At what strain along [001] under uniaxial stress does Ti3NiSi4 (Pm) reach a density of states near the Fermi level of 0.52 states/eV per atom, within 0.01 states/eV per atom? I worked it out with PBE calculations in Quantum ESPRESSO. The only settings I can do runs at are -1.5, -0.75, 0, +0.75 and +1.5 %.

My first run was at 0 %, which gives 0.56 states/eV per atom. This is above the target, but one run isn't enough to know where to go, so the second run was at -0.75 %, giving 0.54 states/eV per atom. Linearly, the last two runs point to about -1.50 %. I used -1.5 %, the nearest available setting, which comes out at 0.52 states/eV per atom. That meets the target within the tolerance, after three runs.